## Share of Sb replaced by As as a route to a target volume per atom in In4Sb3P (Pmm2)

For In4Sb3P (Pmm2), the aim is a volume per atom of 30.7 Å³, within 0.2 Å³, and the share of Sb replaced by As needed for it is sought through calculations with PBE in SIESTA. Runs could be performed at 0, 33.3, 66.7 and 100 % and at no other settings.

Starting at 100 %, the value obtained is 29.1 Å³.

With the first run placed at the extreme end of the range and its result too low, the search could only move in one direction. 66.7 % was therefore tried next, giving 30.7 Å³.

That result is within the tolerance, and no further runs were needed.